Which of 12 crystals that contain lanthanum has a band gap of 2.83 eV, within 0.10 eV? Candidates were calculated one at a time with PBEsol in CP2K.

The candidates, with their mean nearest-neighbour distance from earlier calculations, were as follows.

```
candidate	structure	mean nearest-neighbour distance (Å)
La3ScAl2O9	Cmmm	2.04
NaLaHfSnO6	I-4	2.14
RbLaTiO4	I4mm	2.18
LaAl2BiO6	P4/mmm	2.05
La2Al2InSb	Imm2	2.87
La2AlGaNi8	P-6m2	2.51
La2HS2F	P-6m2	2.58
LaCuTe2	R-3m	2.99
LaCuO2	R-3m	1.97
LaAs	rock salt	3.07
LaPdSn	P-62m	2.96
LaNi	Cmcm	2.79
```

Previous results for crystals that contain lanthanum indicated that the band gap mostly fell as the mean nearest-neighbour distance rose, those with a larger mean nearest-neighbour distance having a smaller band gap. The search followed this. For La2HS2F, the first candidate, the band gap came out as 1.72 eV. Being too low, the result pointed to a smaller mean nearest-neighbour distance. RbLaTiO4 (2.18 Å) was calculated next and gave 2.51 eV. A straight line through the last two results put the target at a mean nearest-neighbour distance of about 2.02 Å. Of the candidates left, La3ScAl2O9 came nearest, at 2.04 Å, and gave 2.86 eV. That result was within the tolerance, and the search among the crystals ended with this one.